Task: find the share of Sc replaced by In at which the volume per atom of YSc2N3 (Cmcm) reached 15.08 Å³, within 0.05 Å³. Calculations were run with PET-MAD-S 1.6 in UPET 0.3.1. Settings available for the runs: 0, 25, 50, 75 and 100 %. Nothing in between could be run.

The series began at 75 %, with a result of 15.29 Å³. Too high. With only one point the direction was not known, so a second run followed at 50 %, giving 15.07 Å³. That met the target within the tolerance. The search was closed after two runs.